The search covers 9 crystals that contain tin, with the goal of a band gap of 2.47 eV within 0.10 eV. One candidate at a time is calculated with LDA, run in Quantum ESPRESSO. The crystal structures used here had been relaxed beforehand with r2SCAN.

Each candidate's mean atomic mass, which is already available, is given in the table below.

| candidate | mean atomic mass (u) |
|---|---|
| BaHfSnPbO6 (P4/mmm) | 73.77 |
| SnO2 (P6_3/mmc) | 50.24 |
| SnSiO4 (I4_1md) | 35.13 |
| ZnSnSb2 (I-42d) | 106.90 |
| SiSn (zinc blende) | 73.40 |
| HfSn2Pb3S9 (Cmmm) | 88.40 |
| Ba2TiSnO6 (P4mm) | 53.72 |
| Rb2SnCl6 (Fm-3m) | 55.82 |
| Cu2AuSn (P4/mmm) | 110.69 |

The search is guided by a trend seen in earlier results for crystals that contain tin, where a higher mean atomic mass mostly comes with a smaller band gap. Starting with SnO2, we obtain 1.52 eV. To raise the value toward the target, we move to a lower mean atomic mass with SnSiO4, whose mean atomic mass is 35.13 u. Its result is 2.44 eV. Its result matches the target of 2.47 eV within the tolerance, so the search stops after two runs with this crystal.